At which pressure does the density of Si7Ge4C3 (Imm2) reach 4.09 g/cm³, to within 0.02 g/cm³? We answer this with PET-OMAD-S calculations in UPET. We can run the calculations at 0, 2.5, 5 and 10 GPa, and at no other settings.

The search begins with a run at 2.5 GPa, which gives 4.02 g/cm³.

Because pressure raises the density, a value that is too low calls for 10 GPa next. This run gives 4.23 g/cm³.

A straight line through the two latest results hits the target at about 5.0 GPa. The closest setting is 5 GPa, with a result of 4.09 g/cm³.

The result lies within the tolerance, and the search is done after three runs.